Search among films with (110) faces for a specified ionisation energy

The question addressed here is which of 9 films with (110) faces reaches an ionisation energy of 4.506 eV, with a tolerance of 0.070 eV. It is answered by calculating the ionisation energy with PW91 in Quantum ESPRESSO, candidate by candidate. The crystal structures had been relaxed with PBE before these calculations were performed.

The following table lists the band gap of the candidates, taken from previous calculations.

```
candidate         crystal structure                     film  band gap (eV)
NbN(110)                     I4_1md                    5.1 Å            0.1
LiZnP(110)                        –  14 Å, Li at the surface            1.1
MgSiN2(110)                   I-42d                    9.8 Å            2.6
Li5Zn7In2P7(110)                  –  14 Å, In at the surface            0.8
Cs2PtI2Br4(110)                   –    8 Å, I at the surface            1.0
Cs2PtBr6(110)                     –   8 Å, Br at the surface            1.7
GeSn(110)               zinc blende         11.0 Å, H-capped            0.3
SiGe(110)               zinc blende         11.9 Å, H-capped            1.0
PbS(110)                  rock salt                    8.5 Å            1.4
```

In earlier results for films with (110) faces, those with a larger band gap have, for the most part, a higher ionisation energy. The selection of candidates takes this into account.

Cs2PtI2Br4(110) is taken as the starting candidate, and its ionisation energy is found to be 5.781 eV. With the value too high, GeSn(110) is chosen next for its smaller band gap of 0.3 eV. The calculation returns 4.533 eV. With this result inside the tolerance, the crystal sought has been found after two runs.